## Crystals that contain barium: selection by minimum direct gap

Candidates: 10 crystals that contain barium. Target minimum direct gap 3.1 eV ± 0.1 eV. One calculation per candidate, PBEsol, VASP.

From earlier calculations, formation energy is already available for each candidate:

```
candidate            formation energy (eV/atom)
BaTa2O6 (Pbam)                          -3.0871
BaSr2Ti3O9 (P4/mmm)                     -3.2750
BaSrFeH6 (F-43m)                        -0.5334
BaZr2PbS6 (P4/mmm)                      -1.3828
BaPO3 (P2_1/c)                          -2.7553
BaCaHfSnO6 (F-43m)                      -2.8502
Ba3PdO4 (I4/mmm)                        -2.1700
Ba3Zr2HfO9 (Cmmm)                       -3.4270
Ba3Sn2 (P4_32_12)                       -0.7149
Ba2ZrHfO6 (Fm-3m)                       -3.4437
```

Guide for the search: in earlier results for crystals that contain barium, minimum direct gap mostly falls as formation energy rises, a higher formation energy going with a smaller minimum direct gap.

Start with BaPO3: 5.2 eV.

Above target. The next candidate, BaZr2PbS6, has a higher formation energy of -1.3828 eV/atom and returns 0.6 eV.

Linear estimate: formation energy about -2.1287 eV/atom. Closest remaining candidate Ba3PdO4 (-2.1700 eV/atom): 2.2 eV.

Result of the search: none. The target was 3.1 eV, and the results together with the guiding rule narrowed the formation energy of the wanted crystal to the range -2.7553 eV/atom to -2.1700 eV/atom. The untried candidates all lie outside it. Of the three runs made, the one for Ba3PdO4 came nearest, with 2.2 eV.